### The biaxial strain in its plane at which GeSnSe2 (single layer) reaches a target electron affinity

To find the biaxial strain in its plane giving GeSnSe2 (single layer) an electron affinity of 3.701 eV (tolerance 0.005 eV), a series of HSE06 calculations was carried out in VASP 6.6.1. Before these calculations, the structures had been relaxed using rev-vdW-DF2. Results can only be obtained for 0, +1.5, +3 and +4.5 %.

The first run, at 0 %, gives 3.803 eV.
With the first result too high at an end of the range, only one side of the settings was left to try. Setting +1.5 % came next and yielded 3.782 eV.
Still short of the target, though in the right direction. Going further, to +3 %, gives 3.752 eV.
A straight line through the last two runs reaches the target at about +5.5 %. The nearest available setting is +4.5 %, which gives 3.702 eV.
This lies within the tolerance, so the search ends here.